### Which of the crystals that contain aluminium had the wanted formation energy

The goal was to find, among 12 crystals that contain aluminium, a crystal with a formation energy of -2.1595 eV/atom, give or take 0.0700 eV/atom. Candidates were calculated one by one with HSE06 in VASP 6.6.1. Earlier calculations had already given the volume per atom of each candidate, as listed below.

```
candidate            volume per atom (Å³)
AlCd2AuTe4 (I-42m)                 32.596
AlBiO3 (Cm)                        11.939
La2AlInO6 (R-3)                    12.386
NbAl3 (I4/mmm)                     15.687
AlIn3Ag4Se8 (C2)                   27.346
ScAlGa4In2As8 (Pm)                 24.970
AlCd2CuSe4 (I-4)                   25.219
Al2Ru (Fddd)                       13.621
Nb6AlIn (Pm-3)                     17.745
AlAgS2 (P3m1)                      18.354
MgZn2Al3Sb3Te3 (Cm)                29.914
NaAlSe2 (I-42d)                    26.369
```

Among crystals that contain aluminium, a larger volume per atom had mostly gone together with a higher formation energy in earlier results. The search made use of this. First came MgZn2Al3Sb3Te3, and its formation energy turned out to be -0.4968 eV/atom. That was too high, so the next candidate had a smaller volume per atom: Al2Ru, with 13.621 Å³. It gave -0.8898 eV/atom. The value was too high, pointing to a smaller volume per atom. The next candidate, AlBiO3 with 11.939 Å³, gave -2.1410 eV/atom. That was close enough to -2.1595 eV/atom, so this crystal was the one the search had been looking for. It took three runs.